### Searching crystals of three elements for a target density

Search among 15 crystals of three elements for a density of 9.29 g/cm³ within 0.20 g/cm³, calculating one candidate at a time with r2SCAN+rVV10 in VASP 6.6.1. The candidates, with mean atomic mass as already known:

| candidate | mean atomic mass (u) |
|---|---|
| HfTiC2 (P3m1) | 63 |
| PbHCl2 (P2_1/c) | 70 |
| ZrWTe4 (P2/m) | 131 |
| PtSeS (P3m1) | 102 |
| NbSnS4 (P-6m2) | 57 |
| VBiC2 (P6_3mc) | 71 |
| LiAgCl2 (R-3m) | 46 |
| SiGe3O8 (Pmmm) | 31 |
| GaInAs2 (R-3m) | 84 |
| WGeO4 (P2/c) | 53 |
| NiIrRu2 (P-6m2) | 113 |
| W2Te3Se (P3m1) | 138 |
| HfTeS (P-6m2) | 113 |
| Hf3SeS5 (P3m1) | 86 |
| ScSbSe3 (R3m) | 81 |

Earlier results for crystals of three elements show that those with a higher mean atomic mass mostly have a higher density. This guides the choice. First candidate: HfTeS, density 7.19 g/cm³. The result is too low, so W2Te3Se follows, its mean atomic mass higher at 138 u. Result 9.39 g/cm³. This crystal meets the target of 9.29 g/cm³ within tolerance. Search ends.